Search for a target formation energy among crystals of space group Pmm2

Among 10 crystals of space group Pmm2, a crystal is sought whose formation energy equals -0.441 eV/atom, within 0.070 eV/atom. Each candidate is calculated in turn with PBEsol in VASP.

Values of the mean nearest-neighbour distance, taken from earlier calculations, are shown for every candidate in the table.

| candidate | mean nearest-neighbour distance (Å) |
|---|---|
| GaIn2AuP4 | 2.4047 |
| CuPd2Sn | 2.7112 |
| Ag3Sb | 2.8994 |
| InCuTeO | 2.2367 |
| Ga3In3As5P | 2.4823 |
| FeCo2Ni | 2.4531 |
| In4SbAs2N | 2.5101 |
| LiAlSn2O6 | 1.9498 |
| NbSn2BiO6 | 2.0557 |
| Al6Co2NiCuAg2 | 2.4920 |

Previous results show a trend within crystals of space group Pmm2: a larger mean nearest-neighbour distance mostly goes with a higher formation energy. The search uses this to choose.

1. Calculation begins with Al6Co2NiCuAg2, which gives -0.323 eV/atom.
2. A smaller mean nearest-neighbour distance is needed after this high result, and FeCo2Ni, at 2.4531 Å, is calculated next, giving 0.019 eV/atom.
3. With FeCo2Ni, the value moves away from the target despite the rule of thumb, so the mean nearest-neighbour distance cannot be all that counts. The search proceeds. Because the last result is too high, InCuTeO is chosen next for its smaller mean nearest-neighbour distance, 2.2367 Å. It yields -0.435 eV/atom.

Since its value falls within the tolerance, this crystal is the one sought.